**On the share of In replaced by Al required for a given lattice parameter a of In2SbAs (P-4m2)**

The question considered here is which share of In replaced by Al gives In2SbAs (P-4m2) a lattice parameter a of 4.4114 Å, to within 0.0100 Å. It is answered with LDA calculations carried out in VASP 6.6.1. The set of settings at which calculations were possible is limited to 0, 25, 50, 75 and 100 %.

The starting point is 100 %, for which the calculation returns 4.1616 Å. A value that is too low at an extreme setting leaves only one direction open. Accordingly, 50 % was examined next, and it gave 4.2876 Å.

A straight line through the last two results reaches the target at about 1 %. The nearest available setting is 0 %, which gives 4.4162 Å. This lies within the tolerance around the target of 4.4114 Å, and the search ends after three runs.